Matching a target density in BeCl2 (Ibam) through the biaxial strain in the (001) plane

At what biaxial strain in the (001) plane does BeCl2 (Ibam) get a density of 1.959 g/cm³, within 0.007 g/cm³? Calculations with r2SCAN+D3(BJ) in VASP 6.6.1 answer that. As for the grid, it covers 0, +1.2, +2.4 and +3.6 % and nothing in between, since no other settings could be run.

At 0 %, the first calculation comes out at 2.049 g/cm³. The value so far is too high. Since stretching a crystal usually lowers its density, the next setting to try is +2.4 %, which gave 1.958 g/cm³. Close enough: the result is within tolerance, and two runs were needed in total.